For a set of 17 crystals that contain hafnium, the task is to find one with a formation energy of -1.5935 eV/atom, within 0.1000 eV/atom. Candidates are calculated one by one with PBE in CP2K 2026.2. Below, the table lists the mean atomic mass of each candidate, which is already known.

| candidate | mean atomic mass (u) |
|---|---|
| Hf4Ti2SiGeO16 (Pmmm) | 48.6 |
| Na8HfO6 (R-3) | 30.6 |
| Hf3C2N (Immm) | 95.6 |
| HfGe2SnO8 (P2/m) | 47.5 |
| HfTiCo3Si3Ge (Pm) | 62.2 |
| HfGe2SnO6 (P4/mmm) | 53.8 |
| ZrHf2Nb (Pmm2) | 135.3 |
| ZrHfMo4N6 (P3m1) | 61.5 |
| HfSnSe4 (R-3m) | 102.2 |
| HfSiO4 (I4_1/a) | 45.1 |
| Sr3ZrHfO7 (I4mm) | 53.7 |
| Hf2TiSnO8 (P3m1) | 54.3 |
| HfGe2Sn (R3m) | 110.6 |
| Zr3HfCN3 (R3m) | 63.3 |
| Mg4HfSiO8 (C2/m) | 30.8 |
| ZrHf3N2 (Amm2) | 109.1 |
| HfSiO4 (P-3m1) | 45.1 |

The choice was guided by earlier results for crystals that contain hafnium, among which those with a higher mean atomic mass mostly also have a higher formation energy.

Starting with Na8HfO6, the calculated formation energy is -1.7168 eV/atom.

Too low, so a crystal with a higher mean atomic mass is tried: Mg4HfSiO8, at 30.8 u, which gives -2.7801 eV/atom.

The result of Mg4HfSiO8 goes against the rule of thumb and lies further from the target, so the mean atomic mass does not explain everything. The search continues. Since the value is too low, the next candidate is Zr3HfCN3, with a higher mean atomic mass of 63.3 u. Its result is -1.6362 eV/atom.

This crystal is therefore the one the search was looking for.